**Target band gap among crystals of three elements**

The aim is to find, among 13 crystals of three elements, one with a band gap of 1.6 eV (tolerance 0.1 eV). Candidates are calculated one by one using G0W0@PBEsol in VASP 6.6.1. Geometry relaxation was done separately with PBE, and the resulting structures were used as they stood. The candidates and their previously known mean atomic mass are listed here.

```json
[
  {"candidate": "La2WO6", "structure": "R-3", "mean atomic mass (u)": 62},
  {"candidate": "Ga3As2P", "structure": "I-4m2", "mean atomic mass (u)": 65},
  {"candidate": "GaAlP2", "structure": "P3m1", "mean atomic mass (u)": 40},
  {"candidate": "KSbS2", "structure": "R-3m", "mean atomic mass (u)": 56},
  {"candidate": "K2PtC2", "structure": "P-3m1", "mean atomic mass (u)": 59},
  {"candidate": "Pb2TeSe", "structure": "P4/mmm", "mean atomic mass (u)": 155},
  {"candidate": "NaCoO2", "structure": "R-3m", "mean atomic mass (u)": 28},
  {"candidate": "ScAuSn", "structure": "half-Heusler", "mean atomic mass (u)": 120},
  {"candidate": "GaInP2", "structure": "P-4m2", "mean atomic mass (u)": 62},
  {"candidate": "AlAgO2", "structure": "R-3m", "mean atomic mass (u)": 42},
  {"candidate": "Be4SeS3", "structure": "P-43m", "mean atomic mass (u)": 26},
  {"candidate": "Mg3ZnO4", "structure": "Pm-3m", "mean atomic mass (u)": 25},
  {"candidate": "Be2SeS", "structure": "P-4m2", "mean atomic mass (u)": 32}
]
```

For crystals of three elements, earlier results link a higher mean atomic mass to a smaller band gap in most cases, so candidates were chosen with this in mind.

The first candidate is Mg3ZnO4, with a band gap of 4.2 eV. As the result exceeds the target, the next candidate has a higher mean atomic mass. ScAuSn (120 u) yields 0.2 eV. With the result too low, the next choice is Ga3As2P, which has a lower mean atomic mass (65 u). The calculation gives 1.3 eV. On a linear estimate the target corresponds to a mean atomic mass of about 50 u. Among those left, KSbS2 lies closest with 56 u. Its result is 1.6 eV. As this is close enough to the target of 1.6 eV, no further crystals were examined.